# Search over biaxial strain in the (001) plane for the volume per atom of SiO2 (C222_1)

Goal: find the biaxial strain in the (001) plane at which the volume per atom of SiO2 (C222_1) reaches 15.53 Å³, within 0.04 Å³. Calculations with Tersoff in LAMMPS. The grid of settings is fixed at -2, -1, 0, +1 and +2 %, so every run has to use one of these.

Run 1: 0 %, result 15.70 Å³.

As stretching a crystal usually gives it more volume, a value that is too high calls for a step toward −1 %. That run gives 15.53 Å³. This is within tolerance of the target, so the search ends.